Volume per atom of GaAs (wurtzite) as a function of biaxial strain in the (0001) plane

Calculations with Tersoff in LAMMPS are used to find the biaxial strain in the (0001) plane that brings the volume per atom of GaAs (wurtzite) to 22.135 Å³ within 0.040 Å³. Calculations are available only at the following settings: -1.5, -0.75, 0, +0.75 and +1.5 %.

A first calculation at 0 % yields 22.578 Å³. With the result too high, the next setting is chosen on the side indicated by physics: stretching a crystal usually gives it more volume. The run at -0.75 % returns 22.366 Å³.

Drawing a straight line through the two most recent results gives an estimate of about -1.57 %. At -1.5 %, the nearest setting available, the value is 22.156 Å³. This is within the tolerance of the target, and the search ends.